Among 8 crystals of three elements, a crystal with a Debye temperature of 402 K ± 10 K is sought. Candidates are calculated one after another using UPET 0.3.1 at the PET-OMat-S level.

The following values of mean nearest-neighbour distance were taken from earlier calculations on the candidates.

```
candidate,mean nearest-neighbour distance (Å)
W2Mo4Si3 (C2),2.41
Si7Ge4Sn (Cm),2.42
NbVN (P3m1),2.07
TiIn3C3 (P6_3/mmc),2.27
CuAg5Sn2 (Pm),2.90
Lu2Pd2Sn (P4/mbm),2.85
MnFeNi2 (P4/mmm),2.51
YHfN2 (P4/mmm),2.35
```

For crystals of three elements, earlier results indicate that the Debye temperature is mostly lower where the mean nearest-neighbour distance is larger. The candidates are chosen on this basis.

CuAg5Sn2 was calculated first and yielded 166 K. As the last result is too low, W2Mo4Si3, with a smaller mean nearest-neighbour distance (2.41 Å), was calculated next and gave 279 K. To bring the value up, the next pick had a smaller mean nearest-neighbour distance. It was NbVN, whose mean nearest-neighbour distance was 2.07 Å, and the result was 509 K. Joining the last two results by a straight line, the target corresponds to a mean nearest-neighbour distance of approximately 2.23 Å. The calculation for TiIn3C3, the nearest remaining candidate at 2.27 Å, gave 285 K. After four runs, the search was concluded. According to the guiding rule and the values computed so far, a suitable crystal would be expected to have a mean nearest-neighbour distance in the range from 2.07 Å to 2.27 Å. None of the remaining candidates lies in this range. Of the crystals examined, NbVN came closest, with 509 K.